# Search over biaxial strain in the (001) plane for a target mean nearest-neighbour distance in Zn2HgSn3P6 (P-4m2)

Calculations with PBE in VASP serve to locate the biaxial strain in the (001) plane at which Zn2HgSn3P6 (P-4m2) reaches a mean nearest-neighbour distance of 2.494 Å, within 0.003 Å. Only the settings -3, -1.5, 0, +1.5 and +3 % were available for the runs.

At 0 %, the first run yields 2.481 Å. It is known that stretching a crystal usually moves its atoms apart. With the current value too low, this points to +1.5 %, and the result there is 2.494 Å. With this value inside the tolerance, the search stops after two runs.